Exercise: which of 11 films that contain gallium has a surface energy of 1.32 J/m², within 0.02 J/m²? The surface energy is calculated one candidate at a time with PBE in CP2K.

From earlier calculations, the candidates have the following mean nearest-neighbour distance:

| candidate | crystal structure | film | mean nearest-neighbour distance (Å) |
|---|---|---|---|
| Ga2SbAs(11-20) | R3m | 4.2 Å | 2.5085 |
| Ga2AsP(11-20) | R3m | 5.9 Å | 2.4026 |
| Ga3As2P(010) | Imm2 | 11.8 Å | 2.4214 |
| NbGaO4(100) | Cmmm | 13.1 Å | 1.8933 |
| GaInSbAs(010) | Pmm2 | 11.0 Å | 2.6442 |
| GaCuSe2(110) | I-42d | 5.9 Å | 2.4037 |
| Al2GaAs2P(11-20) | P3m1 | 4.0 Å | 2.3709 |
| Al2GaP2N(100) | I-4m2 | 3.7 Å | 2.0781 |
| ScAlGaN3(010) | Imm2 | 4.4 Å | 2.0835 |
| Sc2GaN3(010) | Immm | 8.9 Å | 2.1699 |
| GaAlAs2(110) | P4/mmm | 8.0 Å | 2.6332 |

Earlier results for films that contain gallium show that those with a larger mean nearest-neighbour distance mostly have a lower surface energy. This guides the choice of the next candidate.

We begin with Ga2SbAs(11-20) and obtain 0.36 J/m². The result falls short of the target. We therefore choose NbGaO4(100), whose mean nearest-neighbour distance is smaller (1.8933 Å), and obtain 1.31 J/m². This crystal is the one sought, and the search ends.